# Searching crystals of space group P3m1 that contain nitrogen for a given density

Let's find a crystal among 13 crystals of space group P3m1 that contain nitrogen whose density is 6.5 g/cm³, within 0.2 g/cm³. We run the unnamed code with PBEsol on one candidate at a time.

We don't have to calculate the mean atomic mass. It is already known for all candidates:

```
candidate      mean atomic mass (u)
YAlInN3                        45.5
ZrMo2CN2                       53.9
ZrHfCr2C2N2                    53.2
GaIn3AsN3                      66.4
Mg4SiSn3N8                     37.1
Al2Ga4P3N3                     39.0
B2SbN                          39.3
ScAlBN3                        20.8
HfNb2CN2                       67.4
TiNb2MoN4                      48.2
YInAsN                         73.2
ZrHf2MoN4                      75.0
AlGa2In3As3N3                  64.8
```

To choose the next candidate, we lean on earlier results for crystals of space group P3m1 that contain nitrogen, which show that those with a higher mean atomic mass mostly have a higher density.

Our first choice is TiNb2MoN4, and we get 7.9 g/cm³.

The result exceeds the target, so a lower mean atomic mass is needed. Al2Ga4P3N3 has 39.0 u and gives 4.3 g/cm³.

Linearly, the last two results point to a mean atomic mass near 44.6 u. The closest candidate still open is YAlInN3 at 45.5 u, which gives 6.4 g/cm³.

This is the one, so we stop the search here.